Tuning the band gap of Na3SbS4 (I-43m) by thickness of a film with (001) faces

To pin down the thickness of a film with (001) faces at which Na3SbS4 (I-43m) had a band gap of 2.19 eV, within 0.01 eV, a series of PBEsol runs was made in VASP 6.6.1. Only a fixed set of settings was available for the simulations: 7.1, 10.7, 14.2 and 17.8 Å.

The first run, at 10.7 Å, gave 2.02 eV.

Since the result fell short and a single run said nothing about the direction, 7.1 Å was tried next. It gave 2.19 eV.

This result fell within the tolerance, so no further runs were needed. In all, the search took two runs.